## Which of the crystals of space group P4/mmm meets a net spin moment per atom target

Of 11 crystals of space group P4/mmm, which reaches a net spin moment per atom of 0.57 μB (tolerance 0.08 μB)? Each candidate is calculated in turn with PBEsol in Quantum ESPRESSO 7.5. Density of states near the Fermi level of each candidate, from earlier calculations:

| candidate | DOS within 0.2 eV of the Fermi level (states/eV per atom) |
|---|---|
| Mn6ZnAgN2 | 0.81 |
| Sr2ZrCrO6 | 0.39 |
| TiRuBi2O6 | 0.46 |
| Hf3VN4 | 0.49 |
| Co3Pd | 1.12 |
| LiCoO2 | 0.72 |
| Mn3NiN | 0.94 |
| Fe4Co3Ni | 0.95 |
| Ca2FeNiO6 | 0.47 |
| La2VCuO6 | 0.35 |
| Fe6CoPt | 0.59 |

The choice of candidate relies on earlier results for crystals of space group P4/mmm, in which a higher density of states near the Fermi level mostly came with a larger net spin moment per atom.

Starting with TiRuBi2O6, the net spin moment per atom comes out as 0.05 μB. Since the value is below the target, LiCoO2 follows, with its higher density of states near the Fermi level of 0.72 states/eV per atom. It gives 0.57 μB. That matches the target within tolerance. The search ends with this crystal.